Lattice parameter c of PtSn3Se2S6 (Cm) as a function of pressure

The pressure at which the lattice parameter c of PtSn3Se2S6 (Cm) equals 6.3340 Å, to within 0.0040 Å, is found by calculations in VASP 6.6.1 with r2SCAN+D3(BJ). The set of settings for which results can be obtained is limited to 0, 1, 2 and 3 GPa.

The first run, at 0 GPa, gives 6.3452 Å.

The value so far is too high. Since pressure usually shortens the lattice parameters, the next run uses 1 GPa. It gives 6.3272 Å. Between 0 GPa and 1 GPa there is no further setting, and the target 6.3340 Å falls between their results. Neither is within the tolerance. The best available setting is 1 GPa, which gives 6.3272 Å. Interpolating linearly gives an estimate of about 0.6 GPa.